This brief seeks the biaxial strain in the (001) plane that brings the mean nearest-neighbour distance of TbAl4 (Imma) to 2.7708 Å within 0.0020 Å, using MACE-MPA-0 in MACE 0.3.16. Only the following settings can be calculated: -3, -2, -1 and 0 %.

First run: 2.7829 Å at 0 %. Current value: too high. As stretching a crystal usually moves its atoms apart, the search turns to -2 %, which returns 2.7665 Å. The target lies between the results at -2 % and 0 %, so the next run is at -1 %, between them. It gives 2.7743 Å. No setting meets the target. -2 % and -1 % are neighbours, and 2.7708 Å lies between their results, but neither is within the tolerance. The closest is -1 %, at 2.7743 Å. A straight line between the two reaches 2.7708 Å at about -1.4 %.